# Finding the strain along [11-20] under uniaxial stress that gives Bi2Te2Se (R-3m) a target band gap

This search looks for the strain along [11-20] under uniaxial stress that brings the band gap of Bi2Te2Se (R-3m) to 0.647 eV, to within 0.010 eV, using HSE06+D3 calculations in VASP. Runs are available only at the following settings: 0, +1.5, +3 and +4.5 %.

The initial run is made at +3 % and gives 0.478 eV. The result lies below the target. To find the direction, a second run at +1.5 % is needed, and it gives 0.562 eV.

The last two runs define a straight line that meets the target at about 0.0 %. The nearest possible setting, 0 %, yields 0.644 eV. With this result inside the tolerance, the workflow finishes after three runs.